## Value of the pressure for a chosen lattice parameter a in HgSnTeSe (Ima2)

Which pressure gives HgSnTeSe (Ima2) a lattice parameter a of 7.038 Å, within 0.010 Å? Runs with PBE in GPAW 26.7.0 settle the question. Calculations are available only at the following settings: 0, 1.5, 3 and 6 GPa.

Starting at 0 GPa, the value comes out as 7.238 Å. It is known that pressure usually shortens the lattice parameters. As the value is too high, the search moves to 1.5 GPa and obtains 7.185 Å. A straight line through the last two runs reaches the target at about 5.7 GPa. The nearest available setting, 6 GPa, gives 7.032 Å. The target of 7.038 Å is thus met within the tolerance, and the search stops here.